Finding the biaxial strain in the (0001) plane that gives K3Sb2Cl9 (P321) the minimum direct gap I want

The aim is to locate the biaxial strain in the (0001) plane for which the minimum direct gap of K3Sb2Cl9 (P321) comes to 2.533 eV within 0.007 eV, using PBEsol in VASP. Keep in mind that the available settings are limited to -3, -1.5, 0, +1.5 and +3 %.

The first run, at −3 %, gives 2.520 eV.

The first run used the setting at the very end of the range, and its result was too low, so the search continued with the settings on the only side left, beginning with 0 %. It gave 2.572 eV.

With the target bracketed by −3 % and 0 %, a run at −1.5 % between them comes out at 2.538 eV.

The result is within the tolerance, which ends the search after three runs.